At which pressure does Pt (fcc) have a density of states near the Fermi level of 1.678 states/eV per atom, within 0.006 states/eV per atom? We answer this question with r2SCAN calculations in VASP 6.6.1. Only the settings 0, 5, 10 and 15 GPa are open to us for calculations.

At 0 GPa, our first run yields 1.754 states/eV per atom. I start at one end of the range, and the result is too high. This leaves settings on one side only. With 5 GPa, the value becomes 1.712 states/eV per atom.

A straight line through the last two runs reaches the target at about 9.0 GPa. The nearest available setting is 10 GPa, which gives 1.674 states/eV per atom. This lies within the tolerance of the target, so the search ends after three runs.